### Finding a crystal with a wanted work function among films with (110) faces that contain silicon

Which of these 15 films with (110) faces that contain silicon reaches a work function of 5.101 eV, to within 0.050 eV? To find out, we run r2SCAN calculations in the unnamed plane-wave code, one crystal after another.

From earlier calculations, the mean nearest-neighbour distance of every candidate is already known:

| candidate | crystal structure | film | mean nearest-neighbour distance (Å) |
|---|---|---|---|
| TiTaSi3Ge(110) | – | 8 Å, Ge at the surface | 2.51 |
| NiPtSi2(110) | Pmc2_1 | 8.8 Å | 2.30 |
| MoSiGe(110) | I4mm | 4.6 Å | 2.51 |
| RuSi(110) | CsCl type | 12.3 Å | 2.47 |
| LaPt2Si2(110) | P4/nmm | 4.3 Å | 2.52 |
| TiVSi2Ge2(110) | F222 | 4.1 Å | 2.41 |
| NiSi2(110) | fluorite | 13.5 Å | 2.29 |
| CoNiSi4(110) | C2/m | 10.8 Å | 2.28 |
| Pd2Ir7Ru5Si14(110) | – | 15 Å, Pd at the surface | 2.45 |
| Ni2Ir7Ru5Si14(110) | – | 15 Å, Ni at the surface | 2.44 |
| TiFe2Si(110) | Heusler | 9.9 Å | 2.40 |
| TiSiGe(110) | Fdd2 | 4.2 Å | 2.48 |
| ThSi2(110) | I4_1/amd | 4.3 Å | 2.62 |
| ZrTiSi2Ge2(110) | F222 | 4.4 Å | 2.55 |
| Zr3Si(110) | P4_2/n | 7.7 Å | 2.76 |

For films with (110) faces that contain silicon, earlier calculations suggest that as mean nearest-neighbour distance rises, work function tends to fall. The choice of the next candidate follows this trend.

First up is ThSi2(110). The calculation gives a work function of 3.628 eV. We need to go up, so we try CoNiSi4(110), whose mean nearest-neighbour distance of 2.28 Å is smaller. The calculation gives 5.091 eV. That matches 5.101 eV within the tolerance, so this crystal is the one, found after two runs.